**A search among crystals that contain indium for a target band gap**

This section searches 9 crystals that contain indium for one whose band gap equals 0.930 eV, allowing a deviation of 0.080 eV. Each candidate is calculated separately in VASP with r2SCAN+rVV10. The crystal structures used in these calculations had previously been relaxed with PBE.

For all candidates, the mean atomic mass is known in advance and is given below.

| candidate | mean atomic mass (u) |
|---|---|
| Zr2HfIn (Heusler) | 119 |
| NaMn2InSe4 (I-42m) | 70 |
| InNiAu (P6_3/mmc) | 123 |
| InP (zinc blende) | 73 |
| Al3InP4 (Amm2) | 40 |
| Mg2VInO6 (Cc) | 31 |
| LiMg2In2Pd3 (P-4m2) | 76 |
| In3Au5O4 (C2/m) | 116 |
| In2CdO4 (spinel) | 58 |

Earlier results for crystals that contain indium show that those with a higher mean atomic mass mostly have a smaller band gap. This tendency guides the choice of candidates here.

Starting with In2CdO4, the calculated band gap is 1.335 eV. The result is above the target, which points to a crystal with a higher mean atomic mass. For InP, with a mean atomic mass of 73 u, the value obtained is 0.887 eV. The result matches the target of 0.930 eV within the tolerance, so this crystal is identified as the one sought.